# Minimum direct gap as the selection criterion among crystals that contain fluorine

Which of 9 crystals that contain fluorine has a minimum direct gap of 6.87 eV, within 0.20 eV? To answer this, PBE+D3(BJ) calculations in Quantum ESPRESSO were run for one candidate at a time. The mean nearest-neighbour distance of each candidate was known from earlier calculations and is listed below.

```
candidate         mean nearest-neighbour distance (Å)
BaSnF4 (P4/nmm)                                 2.347
BaBiS2F (P4/nmm)                                2.635
Ca2NF (P-3m1)                                   2.430
BiPF10 (P-1)                                    1.789
H3OF (Pnma)                                     1.112
LiF (rock salt)                                 1.997
SnF4 (I4/mmm)                                   1.970
Au4PF (P-43m)                                   2.218
CaZnF4 (Cmmm)                                   2.083
```

Among crystals that contain fluorine, a larger mean nearest-neighbour distance had mostly gone with a smaller minimum direct gap in earlier results. The search used this as a guide, within crystals that contain fluorine only.

Candidate 1, Ca2NF, gave a minimum direct gap of 1.77 eV.

Since the value fell short of the target, BiPF10 was chosen for its smaller mean nearest-neighbour distance of 1.789 Å. Its result was 1.78 eV.

The result lay below the target. The next candidate, H3OF, had a smaller mean nearest-neighbour distance (1.112 Å) and gave 6.88 eV.

This crystal met the target, so the search stopped here.